The aim was to find, among 8 crystals of space group P3m1, a crystal with a minimum direct gap of 2.194 eV within 0.090 eV. Calculations used LDA in Quantum ESPRESSO, one candidate after another. The crystal structures had been relaxed beforehand with r2SCAN.

The mean atomic mass of each candidate is known and given in the table.

```
candidate  mean atomic mass (u)
CdPbSeS                     108
Zn2TeS                       73
ScInO3                       42
Zn2BeS3                      39
Al5InN6                      28
Cd4Se3S                      90
Al3GaB2N6                    21
Sc5In3N8                     43
```

We guided the choice by a trend seen in earlier results for crystals of space group P3m1. Those with a higher mean atomic mass mostly show a smaller minimum direct gap. The first candidate is Zn2BeS3. Its minimum direct gap is 2.562 eV. The result exceeds the target. Sc5In3N8, with its higher mean atomic mass of 43 u, gives 0.874 eV. The value is too low. The next candidate, ScInO3, has a lower mean atomic mass of 42 u and gives 2.139 eV. This crystal meets the target of 2.194 eV, and the search ends.